The question considered is which of 10 crystals of three elements reaches an electronic permittivity of 8.471, with a tolerance of 0.200. The electronic permittivity is computed candidate by candidate, with PBEsol in the unnamed code.

The table below lists, for each candidate, the band gap obtained in earlier calculations.

| candidate | structure | band gap (eV) |
|---|---|---|
| SrHfO3 | R-3c | 4.068 |
| LuNbO4 | I4_1/a | 3.720 |
| InI3O9 | P6_3 | 3.186 |
| AlBN2 | Pmc2_1 | 3.936 |
| MgCdS2 | P3m1 | 1.900 |
| HfSiO4 | F-43m | 4.903 |
| LiNbO2 | P6_3/mmc | 1.664 |
| Al6AsP5 | P3m1 | 1.169 |
| Ge2SnC3 | Imm2 | 1.266 |
| Ca3Ta2O8 | R-3m | 4.080 |

In earlier results for crystals of three elements, the electronic permittivity was mostly lower when the band gap was larger. This tendency is used to select among the candidates.

Calculated first, SrHfO3 has an electronic permittivity of 4.473.

This result is too low. A crystal with a smaller band gap is therefore next. This is LiNbO2, with a band gap of 1.664 eV. It gives 8.546.

The search therefore ends with this crystal, having required two runs in total.